### Searching among bromine-doped crystals for a given substitution energy

This search looked for a crystal among 9 bromine-doped crystals with a substitution energy of 9.607 eV, within 0.400 eV. The substitution energy was computed one candidate at a time, with r2SCAN in the unnamed plane-wave code. Earlier calculations had given the distance to the site's neighbours for each candidate, as shown in the following table.

```
candidate  crystal structure                      defect  mean distance to neighbours (Å)
BeO                 P4_2/mnm  Br-doped, cell of 64 atoms                           2.1270
GeNi2O4               spinel  Br-doped, cell of 28 atoms                           2.3709
AlN                 wurtzite  Br-doped, cell of 72 atoms                           2.4529
Ni3Se4                  C2/m  Br-doped, cell of 28 atoms                           2.5820
LaMo6S8                  R-3  Br-doped, cell of 30 atoms                           2.6959
PdS                   P4_2/m  Br-doped, cell of 32 atoms                           2.5036
BaTiO3                   R3m  Br-doped, cell of 35 atoms                           2.4870
Hf5Te4                  I4/m  Br-doped, cell of 27 atoms                           2.8878
Nb3Se4                P6_3/m  Br-doped, cell of 42 atoms                           2.8254
```

For bromine-doped crystals, earlier results had shown that a larger distance to the site's neighbours mostly went with a lower substitution energy. The next candidate was chosen with this in mind.

1. For the first candidate, Br-doped Ni3Se4, the substitution energy was 0.164 eV.
2. To bring the value up, a candidate with a smaller distance to the site's neighbours was needed. The choice was Br-doped BeO, at 2.1270 Å, and its result was 12.161 eV.
3. The value was too high. The next candidate therefore had a larger distance to the site's neighbours: Br-doped AlN, with 2.4529 Å, which gave 9.882 eV.

This matched the target of 9.607 eV, and the search was stopped.